Screening crystals of space group R-3m by maximum zone-centre phonon frequency without LO shift

Among 11 crystals of space group R-3m, the aim was to find one whose maximum zone-centre phonon frequency without LO shift is 211.84 cm⁻¹, give or take 20.00 cm⁻¹. Each candidate was calculated in turn with PET-OMAD-S, using UPET. The mean atomic mass of each candidate, which was already available, is shown in the table that follows.

\begin{tabular}{lr}
\hline
candidate & mean atomic mass (u) \\
\hline
Hf4TaC5 & 95.50 \\
ZnPbTe2 & 131.94 \\
TaNbC2 & 74.47 \\
Sn4TeS3 & 87.33 \\
SnPbTe2 & 145.28 \\
LiInO2 & 38.44 \\
VAuO2 & 69.98 \\
Sr2BIN2 & 56.83 \\
NaGaSe2 & 62.66 \\
Pd & 106.42 \\
Pb2NCl & 115.96 \\
\hline
\end{tabular}

Earlier results for crystals of space group R-3m show that those with a higher mean atomic mass mostly have a lower maximum zone-centre phonon frequency without LO shift, and I used that to guide the choice.

The first candidate was NaGaSe2, with a maximum zone-centre phonon frequency without LO shift of 235.84 cm⁻¹. With the result too high, I turned to VAuO2, which has a higher mean atomic mass (69.98 u), and obtained 644.40 cm⁻¹. VAuO2 went the wrong way, contrary to the rule of thumb, which shows that the mean atomic mass is not the whole story. Since the result is above the target, I picked Pd, whose mean atomic mass is higher, at 106.42 u. It came out at 197.34 cm⁻¹. So the answer is Pd, at 197.34 cm⁻¹, found in three runs.